The question is which of 10 crystals that contain tantalum has a formation energy of −0.473 eV/atom, to within 0.080 eV/atom. The formation energy is calculated for one candidate at a time with GPAW at the PBEsol level. For each candidate the volume per atom has been computed before, and the results are set out here.

| candidate | structure | volume per atom (Å³) |
|---|---|---|
| TiTaGe2 | P4mm | 16.174 |
| Ta2Nb3VN6 | P3m1 | 10.297 |
| TaRe2 | I4/mmm | 15.546 |
| TaBiO4 | P-4m2 | 12.204 |
| TaV3B4 | P-1 | 9.533 |
| Ta3SiGe5 | C2 | 15.599 |
| ZrHf2TaO8 | Pmm2 | 10.779 |
| TaSiGe2 | P3m1 | 22.431 |
| HfTi2TaSi4 | Pmmm | 15.299 |
| ZrHfTa2Si4 | Pmmm | 16.338 |

In earlier results for crystals that contain tantalum, the volumes per atom and formation energies have mostly risen together, a larger volume per atom usually meaning a higher formation energy. The selection follows this pattern.

The calculation for ZrHf2TaO8, the first candidate, yields −3.233 eV/atom. Being too low, the result points towards a larger volume per atom. The choice falls on ZrHfTa2Si4 (16.338 Å³), which gives −0.427 eV/atom. The target of −0.473 eV/atom is reached by ZrHfTa2Si4, at −0.427 eV/atom, after two runs in all.